Selecting from films with (0001) faces by ionisation energy

Which of 8 films with (0001) faces has an ionisation energy of 6.163 eV, within 0.070 eV? The ionisation energy is calculated with TPSS in VASP 6.6.1, one candidate at a time. Before these calculations, all structures had been relaxed with PBEsol. The table lists the band gap of each candidate from earlier calculations.

| candidate | crystal structure | film | band gap (eV) |
|---|---|---|---|
| Si3N4(0001) | P6_3/m | 7.3 Å | 2.1 |
| Si3F(0001) | – | 10 Å, H-capped, F at the surface | 0.8 |
| AlCoO3(0001) | R-3 | 12.9 Å | 1.1 |
| Si3Cl(0001) | – | 10 Å, H-capped, Cl at the surface | 0.8 |
| SiSn(0001) | P6_3/mmc | 13.8 Å, H-capped | 0.5 |
| SiO2(0001) | P3_221 | 9.1 Å | 4.0 |
| Si3H(0001) | – | 10 Å, H-capped, H at the surface | 0.9 |
| Si3Br(0001) | – | 10 Å, H-capped, Br at the surface | 0.7 |

In earlier results for films with (0001) faces, band gap and ionisation energy mostly rise together, a larger band gap coming with a higher ionisation energy. The next candidate is chosen accordingly.

1. The first candidate is Si3Br(0001), with an ionisation energy of 5.179 eV.
2. The value is too low, so AlCoO3(0001) is tried next for its larger band gap of 1.1 eV. It gives 6.134 eV.

That meets the target of 6.163 eV, and the search stops after two runs.